# Search over biaxial strain in the (0001) plane for a target mean nearest-neighbour distance of V2O3 (R-3c)

At which biaxial strain in the (0001) plane does the mean nearest-neighbour distance of V2O3 (R-3c) reach 1.9465 Å, within 0.0008 Å? PBEsol calculations in VASP 6.6.1 answer this. Only -0.75, 0, +0.75 and +1.5 % are available as settings for the runs.

The run at 0 % comes first and returns 1.9487 Å.

The value so far is too high. Since stretching a crystal usually moves its atoms apart, the next setting is -0.75 %, which gives 1.9446 Å. The search ends without a match. -0.75 % and 0 % are adjacent settings whose results bracket 1.9465 Å, but neither is within the tolerance. Closest: -0.75 %, giving 1.9446 Å. A straight line between the two reaches the target near -0.40 %.